The question addressed was which of 13 films that contain mercury would have an ionisation energy of 4.89 eV with a tolerance of 0.05 eV. Calculations with PBEsol in VASP were performed on one candidate at a time.

The table below gives the mean nearest-neighbour distance of every candidate, as known from previous calculations.

| candidate | crystal structure | film | mean nearest-neighbour distance (Å) |
|---|---|---|---|
| Zn3Hg2Te5(100) | I-4m2 | 6.6 Å | 2.65 |
| MgZnHgTe3(11-20) | P3m1 | 6.7 Å | 2.68 |
| Zn4HgTe5(11-20) | R3m | 4.4 Å | 2.58 |
| MgHg4Te5(100) | I-4m2 | 6.9 Å | 2.77 |
| ZnHgSe2(11-20) | R3m | 10.4 Å | 2.47 |
| ZrHgS3(11-20) | R-3c | 6.6 Å | 2.43 |
| Mg2ZnHgSe4(010) | Cm | 4.2 Å | 2.45 |
| Hg5TeSe2S2(100) | Imm2 | 8.7 Å | 2.57 |
| Cd2HgSeS2(11-20) | P3m1 | 8.4 Å | 2.50 |
| Mg2ZnHg2Te5(010) | Cm | 9.0 Å | 2.70 |
| HgTe(110) | – | 12 Å, Te at the surface | 2.78 |
| CsHgSe(001) | – | 7 Å, Cs at the surface | 2.96 |
| ZnCdHgTe3(010) | Imm2 | 4.5 Å | 2.66 |

For films that contain mercury, previous results indicated that the mean nearest-neighbour distance and the ionisation energy mostly moved in opposite directions, those with a larger mean nearest-neighbour distance having a lower ionisation energy. This informed the selection.

1. CsHgSe(001) was calculated first, and its ionisation energy was found to be 2.46 eV.
2. The value lay below the target, so the search moved to a smaller mean nearest-neighbour distance. For Hg5TeSe2S2(100), with 2.57 Å, the calculation gave 5.14 eV.
3. By a linear estimate from the two latest results, the target corresponds to a mean nearest-neighbour distance of about 2.61 Å. The closest remaining candidate, Zn4HgTe5(11-20) at 2.58 Å, yielded 5.30 eV.
4. Contrary to the rule of thumb, the calculation for Zn4HgTe5(11-20) led away from the target. The mean nearest-neighbour distance was therefore not a complete guide. As the value exceeded the target, the next candidate was ZnCdHgTe3(010), whose mean nearest-neighbour distance was larger at 2.66 Å. The result was 5.17 eV.
5. A straight line through the last two results put the target at a mean nearest-neighbour distance of about 2.83 Å. Of the candidates left, HgTe(110) came nearest, at 2.78 Å, and it gave 4.82 eV.
6. A linear estimate based on the last two results gave a mean nearest-neighbour distance of about 2.76 Å. The candidate MgHg4Te5(100), with 2.77 Å, was closest and resulted in 4.91 eV.

The value agreed with the target of 4.89 eV, so this crystal was taken as the one sought.